Which pressure gives InGeSbTe4 (I-4m2) the wanted mean nearest-neighbour distance

Which pressure puts the mean nearest-neighbour distance of InGeSbTe4 (I-4m2) at 2.8736 Å, allowing 0.0070 Å either way? Runs with PBEsol in the unnamed plane-wave code provide the answer. The calculations could be run only at 0, 2, 4, 6 and 8 GPa.

A first run at 0 GPa returns 2.9523 Å.

A known effect guides the next step: pressure usually brings the atoms closer together. The value so far is too high. So the search moves to 4 GPa. That run gives 2.8746 Å.

It lies within the tolerance of the target. No further run is needed.